We want to find the share of N replaced by C at which ScN (rock salt) has a transverse speed of sound of 4.481 km/s, give or take 0.100 km/s. To do so, we run calculations with MACE-MPA-0 in MACE. It helps to keep in mind that the calculations cover just 0, 25, 50, 75 and 100 %, and nothing beyond these settings.

Starting at 0 %, the calculation returns 6.204 km/s. The first run already used a setting at one end of the available range, and its result came out too high. That leaves only settings on one side to try, so the next run uses 25 %. It gives 5.685 km/s. Drawing a straight line through the two most recent results points to about 83 %. We take the closest setting, 75 %, and get 4.511 km/s. That result lies within the tolerance, and the search ends here, after three runs.